## Screening crystals of three elements by minimum direct gap

We set out to find which of 15 crystals of three elements has a minimum direct gap of 4.663 eV, within 0.300 eV, calculating the minimum direct gap with G0W0@PBE in VASP for one candidate at a time. We took the crystal structures as relaxed earlier with PBEsol.

For each candidate we already had the mean atomic mass, as shown in the following table.

```
candidate  structure  mean atomic mass (u)
Ge2TeSe         R-3m                    88
YVO4          I4_1/a                    34
AlBN2          P-4m2                    16
OsSnSe        Pmn2_1                   129
K2GeF6         P-3m1                    29
Cd2TeSe         P3m1                   108
Ga2SeS        Pmn2_1                    63
ScGaO3           R3c                    33
AlB5N6          P3m1                    14
TlBiS2          R-3m                   119
ZrSiO4         F-43m                    31
Ga3InO6           R3                    42
ZrTiO4        I4_1/a                    34
Ca3AsI3        Pm-3m                    82
MgGeO2        Cmc2_1                    32
```

Among crystals of three elements, a higher mean atomic mass has generally gone together with a smaller minimum direct gap in earlier results, so the search was steered accordingly.

1. For K2GeF6, the first candidate, the minimum direct gap turned out to be 10.518 eV.
2. The result was too high. We therefore chose a candidate with a higher mean atomic mass, Cd2TeSe with 108 u, and obtained 0.851 eV.
3. The last two results, joined by a straight line, suggest a mean atomic mass of about 77 u. The nearest remaining candidate is Ca3AsI3 (82 u), for which we found 2.451 eV.
4. A linear estimate from the latest two points places the target at a mean atomic mass of about 46 u, and Ga3InO6, whose mean atomic mass of 42 u is closest among those left, gave 3.866 eV.
5. This is too low, so we turned next to a crystal with a lower mean atomic mass, namely ZrSiO4, whose mean atomic mass is 31 u. It gave 7.005 eV.
6. With the value above the target, we moved to YVO4, whose mean atomic mass of 34 u is higher, and found 4.705 eV.

The search therefore stopped with this crystal as the one being looked for.